Here the question is which of 8 films with (001) faces gives an ionisation energy of 4.3 eV. A deviation of 0.1 eV is allowed. The ionisation energy is calculated candidate by candidate, using PBE in SIESTA. Before these calculations, the structures were relaxed. The method for that step was r2SCAN. Earlier calculations give the band gap of each candidate. The table lists them.

| candidate | crystal structure | film | band gap (eV) |
|---|---|---|---|
| BiS2(001) | C2/m | 13.2 Å | 1.215 |
| MoPbO4(001) | I4_1/a | 6.0 Å | 3.067 |
| RbBSe3(001) | P2_1/c | 8.9 Å | 1.712 |
| ZrO2(001) | P2_1/c | 7.8 Å | 3.791 |
| ZrHfO4(001) | P-42_1m | 12.9 Å | 3.548 |
| ZrTiO4(001) | P2_1 | 5.1 Å | 2.634 |
| NaBrO3(001) | P2_13 | 10.0 Å | 4.405 |
| HfTiO4(001) | C2/m | 19.6 Å | 3.154 |

Earlier results for films with (001) faces show a trend. Those with a larger band gap mostly have a higher ionisation energy. This guides the choice. The search begins with NaBrO3(001). The ionisation energy is 6.5 eV. Too high. The next candidate needs a smaller band gap. That is ZrTiO4(001), at 2.634 eV. Its result is 4.3 eV. The value lies within the tolerance. The crystal we wanted has been found.